### Tuning the density of W3MoS8 (P-6m2) by biaxial strain in the (0001) plane

This entry seeks the biaxial strain in the (0001) plane at which W3MoS8 (P-6m2) has a density of 7.21 g/cm³. A deviation of 0.01 g/cm³ is accepted. The runs use GFN1-xTB in tblite. Only the settings 0, +0.75, +1.5 and +2.25 % are available for runs.

A first calculation at +2.25 % yields 7.03 g/cm³. The result up to now is too low. The relevant fact is that stretching a crystal usually lowers its density. This points toward +0.75 %. At +0.75 % the value is 7.21 g/cm³. This lies within the tolerance, and the search ends.